## Biaxial strain in the (0001) plane required for a target density in Y2GeSb2Te7 (P3m1)

The question here is at which biaxial strain in the (0001) plane the density of Y2GeSb2Te7 (P3m1) reaches 6.114 g/cm³, within 0.020 g/cm³. Calculations with rev-vdW-DF2 in Quantum ESPRESSO are used to answer it. Only the settings -3, -1.5, 0, +1.5 and +3 % can be used for the calculations.

At 0 %, the first calculation gives 5.992 g/cm³. So far the result is too low. It is known that stretching a crystal usually lowers its density, and this points to -3 % as the next setting. That run gives 6.226 g/cm³. A straight line through the last two runs reaches the target at about -1.6 %. The nearest available setting is -1.5 %, which gives 6.105 g/cm³. That is within the accepted range of the target, so the search finishes here.